## Searching films with (11-20) faces for a target surface energy

Which of 12 films with (11-20) faces reaches a surface energy of 1.20 J/m², within 0.10 J/m²? We answer this with PBEsol in the unnamed code, calculating one candidate at a time.

The following table lists the mean nearest-neighbour distance for each candidate, taken from earlier calculations.

| candidate | crystal structure | film | mean nearest-neighbour distance (Å) |
|---|---|---|---|
| Al3GaO6(11-20) | R-3 | 4.9 Å | 1.784 |
| AlAgS2(11-20) | P3m1 | 12.2 Å | 2.336 |
| BaAgP(11-20) | P6_3/mmc | 8.9 Å | 2.693 |
| GeSnTe2(11-20) | R3m | 8.6 Å | 2.850 |
| ZrTi2NbN4(11-20) | R3m | 6.1 Å | 2.028 |
| ZrHfCN(11-20) | R3m | 8.1 Å | 2.185 |
| Sc3InN4(11-20) | R-3m | 4.8 Å | 2.171 |
| MgPbO3(11-20) | R3c | 5.4 Å | 2.058 |
| MgZnHgTe3(11-20) | P3m1 | 11.2 Å | 2.681 |
| MgCdSeS(11-20) | P3m1 | 6.3 Å | 2.453 |
| YAlO3(11-20) | R-3c | 5.3 Å | 1.911 |
| ZnCdSeS(11-20) | R3m | 12.0 Å | 2.391 |

In earlier results, films with (11-20) faces whose mean nearest-neighbour distance is larger mostly show a surface energy that is lower. The choice of candidates relies on this.

BaAgP(11-20) comes first and gives a surface energy of 0.84 J/m². Since the value is too low, we move to a smaller mean nearest-neighbour distance and calculate MgZnHgTe3(11-20) (2.681 Å), which yields 0.26 J/m². The result for MgZnHgTe3(11-20) moves away from the target, against the rule of thumb, so the mean nearest-neighbour distance is not all that counts. To raise the value, the next candidate is ZnCdSeS(11-20), with a smaller mean nearest-neighbour distance of 2.391 Å. It gives 0.27 J/m². To raise the value, the next candidate is MgPbO3(11-20), with a smaller mean nearest-neighbour distance of 2.058 Å. It gives 1.16 J/m². This is the crystal the search looks for, so the search stops.